The question in this section is which of 10 crystals of space group I4/mmm has a density of 6.3 g/cm³, to within 0.3 g/cm³. The density was calculated one candidate at a time with PBE in VASP 6.6.1.

The table below gives the mean atomic mass of every candidate, which was known beforehand.

| candidate | mean atomic mass (u) |
|---|---|
| Na4AsBr | 41 |
| SrMg2Sn2S5 | 53 |
| Ge2SnSe3 | 83 |
| YAl8Cu4 | 43 |
| LaFe2P2 | 63 |
| Cu2BC2 | 32 |
| Ta3Nb4N7 | 72 |
| ZrHf2C3 | 81 |
| SrHg2Si2 | 109 |
| Nd2SbO2 | 88 |

Previous results indicate that, for crystals of space group I4/mmm, those with a higher mean atomic mass tend to have a higher density as well. I used this to select the candidates.

The first candidate is ZrHf2C3, and its density comes out as 10.5 g/cm³. The value is above the target, so the next candidate has a lower mean atomic mass. This is YAl8Cu4 (43 u), which gives 4.6 g/cm³. A linear estimate based on the last two results suggests a mean atomic mass of about 54 u. Of the remaining crystals, SrMg2Sn2S5 (53 u) lies nearest to this, and its result is 3.8 g/cm³. Contrary to the rule of thumb, SrMg2Sn2S5 is further from the target, so other factors besides the mean atomic mass must play a part. The search continues. Since the result is too low, I moved to Ta3Nb4N7, whose mean atomic mass is higher at 72 u, and this gives 11.1 g/cm³. Based on a straight line through the last two results, the mean atomic mass needed is about 60 u. The closest remaining candidate is LaFe2P2 (63 u), giving 6.5 g/cm³. This is close enough to 6.3 g/cm³ to meet the tolerance, so this crystal is the one that was wanted.